Setting the biaxial strain in the (0001) plane to hit a target mean nearest-neighbour distance for LiNbO2 (P6_3/mmc)

I looked for the biaxial strain in the (0001) plane at which LiNbO2 (P6_3/mmc) has a mean nearest-neighbour distance of 2.1680 Å, within 0.0006 Å. The runs used MACE-MPA-0 in MACE 0.3.16. We can only run it at -0.5, 0, +0.5 and +1 %.

At +1 %, the result was 2.1763 Å.

So far the value is too high. Since stretching a crystal usually moves its atoms apart, the next setting should be 0 %. It gives 2.1684 Å. This lies within the tolerance of the target. The search took two runs.